The aim was to find the pressure at which the density of InBN2 (R3m) reached 6.221 g/cm³, within 0.020 g/cm³. Each run was an AM05 calculation in SIESTA. Only 0, 2.5, 5 and 10 GPa were available as settings for the runs.

A first run was made at 0 GPa, giving 6.048 g/cm³.

The last value was too low. The next setting, 2.5 GPa, was taken from the side indicated by the fact that pressure raises the density, and the run gave 6.135 g/cm³.

A linear estimate from the last two runs put the target at about 5.0 GPa, so the next run was at 5 GPa, the closest setting available. It gave 6.219 g/cm³.

That value was close enough to 6.221 g/cm³, and the search stopped there, having taken three runs.